# Which crystal to pick among crystals of space group R3 for a target elastic constant C11

Among 8 crystals of space group R3, the task is to find one with an elastic constant C11 of 92 GPa, within 6 GPa. Candidates were run with PET-MAD-S 1.6 in UPET 0.3.1, one by one. The mean nearest-neighbour distance of each candidate is known from earlier calculations and listed below.

| candidate | mean nearest-neighbour distance (Å) |
|---|---|
| Na2TaVO6 | 1.9145 |
| Cu3Au2PdSn6 | 2.6219 |
| LuAlGa2S6 | 2.4136 |
| K6TaNbSe8 | 2.7474 |
| GaIn2BiO6 | 2.0727 |
| Pt4Pb7Sb | 2.7428 |
| Ru4SiSn3 | 2.5076 |
| Mg3Zn3Se2S4 | 2.3878 |

Earlier data on crystals of space group R3 point the way here. Those with a larger mean nearest-neighbour distance mostly show a lower elastic constant C11. First in line is K6TaNbSe8. Its elastic constant C11 is 25 GPa. Below the target, so the search turns to a smaller mean nearest-neighbour distance. For Ru4SiSn3, with a mean nearest-neighbour distance of 2.5076 Å, the result is 242 GPa. The last two results, joined by a straight line, suggest a mean nearest-neighbour distance of about 2.6734 Å. The nearest candidate still available is Cu3Au2PdSn6 at 2.6219 Å. It gives 112 GPa. Above the target, so the search turns to a larger mean nearest-neighbour distance. For Pt4Pb7Sb, with a mean nearest-neighbour distance of 2.7428 Å, the result is 91 GPa. That settles it. This crystal is the one looked for, after four runs in total.